I wanted to find the pressure at which BaS (rock salt) has a mean nearest-neighbour distance of 3.1231 Å (tolerance 0.0060 Å), so I ran Quantum ESPRESSO with PBEsol at several settings. I can't choose the setting freely. The runs can be done at 0, 1.5, 3 and 6 GPa and at no other values.

Starting at 6 GPa, I got a value of 3.0651 Å. The value so far was too low. Since pressure usually brings the atoms closer together, I knew which side to go to, and the next run at 3 GPa gave 3.1120 Å. The last step went the right way but not far enough, so I went on to 1.5 GPa. It gave 3.1397 Å. I could not find a setting within the tolerance. The target, 3.1231 Å, lies between what I got for 1.5 GPa and for 3 GPa, which are next to each other in the list. 3 GPa is closer, with 3.1120 Å, and linear interpolation suggests the target would be reached near 2.4 GPa.